# The minimum direct gap of C (diamond) as a function of biaxial strain in the (001) plane

The goal is a minimum direct gap of 5.510 eV for C (diamond), within 0.010 eV. We vary the biaxial strain in the (001) plane and calculate with PBEsol in ABINIT. Calculations are available only at -3, -2, -1 and 0 %.

The search begins at 0 %, with a result of 5.573 eV. The search began at an end of the available settings. That result exceeds the target. The next candidate is -1 %, on the only side left. It yields 5.504 eV. This value is close enough to 5.510 eV. The search is complete after two runs.